# Searching crystals of space group R-3 that contain oxygen for a wanted band gap

The goal here is to find, among 9 crystals of space group R-3 that contain oxygen, one with a band gap of 6.565 eV, within 0.100 eV. Candidates were calculated one after another with GLLB-SC in GPAW. The crystal structures were relaxed beforehand with PBE, a different method from the one used for the values here. Below are the candidates with their mean atomic mass, a property known in advance.

| candidate | mean atomic mass (u) |
|---|---|
| MgSiO3 | 20.08 |
| ZnSnO3 | 46.42 |
| ZnGeO3 | 37.20 |
| GaInO3 | 46.51 |
| KSbN2O8 | 26.41 |
| ZnSiO3 | 28.29 |
| LiNbO3 | 29.57 |
| Li2MgSi2O6 | 17.30 |
| Na2PtO6 | 37.45 |

Among crystals of space group R-3 that contain oxygen, a higher mean atomic mass has mostly gone with a smaller band gap in earlier results, and the search uses this.

Starting with Li2MgSi2O6, the calculated band gap is 6.814 eV. Since the value is too high, the next candidate should have a higher mean atomic mass. That is MgSiO3, at 20.08 u, and it yields 9.481 eV. Contrary to the rule of thumb, MgSiO3 took the value further from the target. The mean atomic mass is evidently not the only factor, so the search carries on. Since the value is too high, the next candidate should have a higher mean atomic mass. That is ZnGeO3, at 37.20 u, and it yields 4.032 eV. A straight line through the last two results puts the target at a mean atomic mass of about 29.24 u. Of the crystals left, LiNbO3 comes nearest (29.57 u), and it gives 6.502 eV. So this is the crystal we were after, and no further candidates need checking.